Screening films with (100) faces that contain oxygen for a chosen ionisation energy

Question: which of the 11 films with (100) faces that contain oxygen has an ionisation energy of 4.97 eV, within 0.20 eV? I calculate the ionisation energy with HSEsol in VASP, one candidate at a time. Structure relaxation was done earlier, with PBE. Earlier calculations give the following band gap for the candidates:

```
candidate,crystal structure,film,band gap (eV)
ZrGeO4(100),I-4m2,5.8 Å,4.1
SiGeO4(100),Cmmm,15.3 Å,4.3
HfTiO4(100),Pmn2_1,3.9 Å,5.9
HfO2(100),P4_2/nmc,9.0 Å,4.5
ZrO2(100),P4_2/nmc,9.1 Å,4.3
TiO2(100),–,"9 Å, O at the surface",3.9
CuBiSeO(100),P4/nmm,7.9 Å,1.2
ZrTiO4(100),I-4m2,3.9 Å,5.2
TiSiO4(100),Pmn2_1,8.5 Å,3.7
CaHfTeO2(100),I4mm,3.8 Å,2.4
Al2O3(100),C2/m,17.4 Å,6.0
```

Earlier results for films with (100) faces that contain oxygen show that those with a larger band gap mostly have a higher ionisation energy. I use this to choose the next candidate. The first crystal I calculate is HfTiO4(100), with an ionisation energy of 8.74 eV. Too high. I switch to a smaller band gap, choosing CaHfTeO2(100) at 2.4 eV: 4.87 eV. This is the crystal I was looking for, and the search ends after two runs.